Finding the strain along [11-20] under uniaxial stress that gives CoIrRu (P3m1) the right density

The aim here is to find the strain along [11-20] under uniaxial stress at which the density of CoIrRu (P3m1) reaches 15.220 g/cm³, within 0.010 g/cm³. Calculations with PBEsol in the unnamed plane-wave code provide the answer. Runs are available at -1, 0, +1 and +2 % and at no other settings.

Starting at 0 %, the calculation returns 15.295 g/cm³. So far the result is too high. Physics offers a guide here: stretching a crystal usually lowers its density. Following that hint, the next run uses +2 % and yields 15.134 g/cm³.

Fitting a straight line to the last two points puts the target near +0.9 %. At +1 %, the nearest setting available, the result is 15.213 g/cm³. That is within the tolerance, so the search ends there, after three runs.